Finding a crystal with the wanted elastic constant C11 among crystals of space group I4/mmm

Which of 9 crystals of space group I4/mmm has an elastic constant C11 of 202 GPa, within 10 GPa? We calculate the elastic constant C11 one candidate at a time with LDA in Quantum ESPRESSO.

Earlier calculations give the volume per atom for every candidate, as the following table shows.

```
candidate  volume per atom (Å³)
YAu2                     19.577
ZrH2                      8.774
ZrAu2                    17.806
BaO2                     15.708
KLi2BN2                  10.920
HfH2                      8.304
HfTi2C3                  10.543
Ti2VC3                    9.277
HfAu2                    17.446
```

For crystals of space group I4/mmm, earlier results link a larger volume per atom to a lower elastic constant C11 in most cases, and we pick candidates accordingly.

1. The first candidate is HfH2, and its elastic constant C11 comes out as 271 GPa.
2. The result is too high. Next comes HfTi2C3, whose volume per atom is larger at 10.543 Å³, and it yields 521 GPa.
3. For HfTi2C3, the value goes the wrong way, which shows that the volume per atom is not all that counts. We need a lower result, so we take YAu2, with a larger volume per atom of 19.577 Å³. The calculation gives 155 GPa.
4. Fitting a straight line to the last two results gives about 18.417 Å³ for the volume per atom. The closest candidate left is ZrAu2 (17.806 Å³), which yields 194 GPa.

That makes this crystal the one we want, and we stop here.